I looked among 12 crystals of four elements for a Young's modulus of 121.6 GPa, within 9.0 GPa. The Young's modulus was calculated for one candidate after another, with MACE-MPA-0 in MACE 0.3.16.

I start from the volumes per atom obtained in earlier calculations, which the table below gives for each candidate.

```
candidate             volume per atom (Å³)
ZrCoSi2Ge2 (R3m)                      16.5
Al3Ga4InO12 (R3)                       9.9
Nb2MoCN2 (P-6m2)                      10.9
PtIrRuW (Pmm2)                        14.8
Mn2Ni6Pd3Pt (Pmm2)                    13.0
SnPb2TeSe2 (Immm)                     31.1
BaCaZn2Ge2 (P-6m2)                    25.2
Fe3Co4Ni2Si3 (P-3m1)                  11.2
Cd2Hg2TeS3 (P3m1)                     29.3
ZnCdSb2O7 (Imma)                      12.5
Sr2Li2Mg2O5 (P-3m1)                   12.1
Lu2CoRuC2 (Pmmm)                      14.8
```

I relied on a trend seen in earlier results for crystals of four elements: where the volume per atom is larger, the Young's modulus mostly falls. A first run for Cd2Hg2TeS3 gives 37.0 GPa. Since the result is too low, the next candidate has a smaller volume per atom. I chose BaCaZn2Ge2 (25.2 Å³), which gives 64.3 GPa. A straight line through the last two results puts the target at a volume per atom of about 16.6 Å³. Of the remaining candidates, ZrCoSi2Ge2 comes closest (16.5 Å³), and it gives 146.5 GPa. Outcome of the search: no crystal found. Judging from the results and the rule I followed, the volume per atom of the wanted crystal should lie between 16.5 Å³ and 25.2 Å³, yet no remaining candidate has a value there. Closest result: ZrCoSi2Ge2, 146.5 GPa.